## Determination of the pressure at which Li2O (antifluorite) attains a specified mean nearest-neighbour distance

A value of the pressure is sought for which Li2O (antifluorite) has a mean nearest-neighbour distance of 1.9116 Å, within 0.0040 Å. The mean nearest-neighbour distance is calculated with r2SCAN using VASP. Calculations are available only at the settings 0, 4, 8, 12 and 16 GPa.

A first calculation is made at 0 GPa, with the result 1.9800 Å.

So far the value is too high. It is known that pressure usually brings the atoms closer together, and the search is therefore moved to 8 GPa, where 1.9329 Å results.

A straight line through the last two runs reaches the target at about 11.6 GPa. The nearest available setting, 12 GPa, gives 1.9138 Å.

Agreement with the target within the tolerance is reached, and the search is closed, three runs having been made.